Setting the maximum zone-centre vibration frequency of CdCu2SnSe4 (I-42m) through adjustment of the share of Se replaced by S

The question addressed here is which share of Se replaced by S gives CdCu2SnSe4 (I-42m) a maximum zone-centre vibration frequency of 334 cm⁻¹, to within 5 cm⁻¹. Runs are carried out with r2SCAN in the unnamed plane-wave code. It should be borne in mind that the workflow permits runs at 0, 25, 50, 75 and 100 % alone.

A first calculation at 50 % returns 314 cm⁻¹. Too low so far. A second run, needed to establish the direction, is made at 75 % and returns 334 cm⁻¹. This falls within tolerance, so the search is complete after two runs.